Among 16 crystals that contain indium, the one with a band gap of 0.69 eV, within 0.10 eV, was sought by calculating one candidate after another with PBEsol in GPAW. Before these calculations, all structures were relaxed with LDA. The following table gives the known mean atomic mass of each candidate.

```
candidate        structure  mean atomic mass (u)
In2Si2O7              C2/m                  36.2
AlIn3Sb4              Amm2                 107.3
InTlCo4              P-6m2                  92.5
AlIn3B2N6             P31m                  39.8
ScIn5N6               P31m                  58.6
Y2Sc6AlInN10            P1                  36.5
ScInSi2O7               C2                  29.8
GaInSb2               P3m1                 107.0
Ga2InAs3              Imm2                  79.8
InAuTe2              P-6m2                 141.7
GaInSbAs              P3m1                  95.3
LiInO               P4/mmm                  45.9
ScInO3                P3m1                  41.6
Ga5InN6              P-3m1                  45.6
InIrBi        half-Heusler                 172.0
In2TeS                Fmmm                  97.3
```

Since earlier results for crystals that contain indium mostly pair a higher mean atomic mass with a smaller band gap, candidates were chosen with this in mind.

The first calculation, for InIrBi, gives a band gap of 0.00 eV.

The value is too low, which points to a crystal with a lower mean atomic mass, and InAuTe2, whose mean atomic mass is 141.7 u, yields 0.00 eV.

Being too low, the result leads to AlIn3Sb4, a candidate with a lower mean atomic mass of 107.3 u. Its calculation gives 0.21 eV.

Since the result lies below the target, the next candidate has a lower mean atomic mass. It is InTlCo4, at 92.5 u, and it gives 0.00 eV.

That InTlCo4 moves the result away from the target shows that the mean atomic mass is not the only factor at work, and the search carries on. To raise the value, the search moves to a lower mean atomic mass and takes ScIn5N6 (58.6 u), which gives 0.76 eV.

This crystal meets the target within the tolerance and ends the search.